Screening crystals that contain oxygen by formation energy

We search 9 crystals that contain oxygen for a formation energy of -1.322 eV/atom, within 0.070 eV/atom. Candidates are calculated one by one with RPBE in Quantum ESPRESSO.

The volume per atom of every candidate is known from earlier calculations. The table lists them.

```
candidate          volume per atom (Å³)
ZnAl2O4 (spinel)                  9.972
YAlO3 (R-3c)                     10.613
MgAl2O4 (spinel)                  9.938
ZnO (wurtzite)                   12.865
YScAl2O6 (R32)                   10.291
Ga2CdO4 (spinel)                 12.221
MgZnAl4O8 (F-43m)                 9.957
SrTi2PbO6 (Fm-3m)                12.650
In2CdO4 (spinel)                 14.780
```

Earlier results for crystals that contain oxygen link the two properties: a larger volume per atom usually means a higher formation energy. We use this to choose. We start with SrTi2PbO6, which gives -2.552 eV/atom. This lies below the target. We move to a larger volume per atom and pick In2CdO4 (14.780 Å³). It gives -1.331 eV/atom. This crystal fits. No further candidate is needed.